The aim is to find, among 10 crystals of two elements, one with an effective electron mass of 0.43 mₑ, within 0.01 mₑ. Candidates are calculated one after the other with revTPSS in VASP. Previous calculations provide the following minimum direct gap for the candidates.

```
candidate,minimum direct gap (eV)
As2O3 (P-3m1),1.562
AlN (NiAs type),5.060
Si3N4 (Fd-3m),3.412
Sn3As4 (P-43m),0.763
Ge3N4 (Fd-3m),1.923
WSe3 (P4/ncc),0.571
NaBr (rock salt),4.473
CuBr (zinc blende),0.559
CdS (zinc blende),1.201
Rb2Se (antifluorite),2.445
```

For crystals of two elements, earlier results link a larger minimum direct gap to a larger effective electron mass in most cases. Candidates are chosen with this in mind. For Ge3N4, the first candidate, the effective electron mass is 0.17 mₑ. The value is too low. The candidate AlN has a larger minimum direct gap, 5.060 eV, and its result is 0.43 mₑ. With this result inside the tolerance, the crystal is identified and the search is complete after two runs.